I want to find which of 10 crystals that contain lithium has a density of 7.270 g/cm³, within 0.200 g/cm³. I calculate the density one candidate at a time with r2SCAN+SOC in the unnamed plane-wave code. Each candidate is listed with its mean atomic mass, known beforehand.

| candidate | structure | mean atomic mass (u) |
|---|---|---|
| LiAuS | P6_3/mmc | 78.7 |
| Li2HgBi | F-43m | 105.9 |
| Li2AuP | P6_3/mmc | 60.5 |
| Li3Sb | I4/mmm | 35.6 |
| LiAuSe | P6_3/mmc | 94.3 |
| Li3VTe4 | P-43m | 72.8 |
| Li2Se | antifluorite | 31.0 |
| Li2AuBi | F-43m | 105.0 |
| Li3Bi | I4/mmm | 57.4 |
| LiAuTe | P6_3/mmc | 110.5 |

I rely on a trend seen in earlier results for crystals that contain lithium: those with a higher mean atomic mass mostly have a higher density.

1. For Li3VTe4, the first candidate, I get 3.394 g/cm³.
2. Too low, so I move to a higher mean atomic mass and pick Li2HgBi (105.9 u). The result is 7.691 g/cm³.
3. Drawing a straight line through the two most recent results, the target corresponds to a mean atomic mass of roughly 102.7 u. Of the candidates left, Li2AuBi (105.0 u) is nearest, and its result is 9.108 g/cm³.
4. The rule of thumb fails for Li2AuBi: the result moved away from the target. Clearly the mean atomic mass is not all that matters. I keep searching. To bring the value down I go to a lower mean atomic mass: LiAuS at 78.7 u gives 7.205 g/cm³.

The result is close enough to 7.270 g/cm³, which makes this the crystal I was after.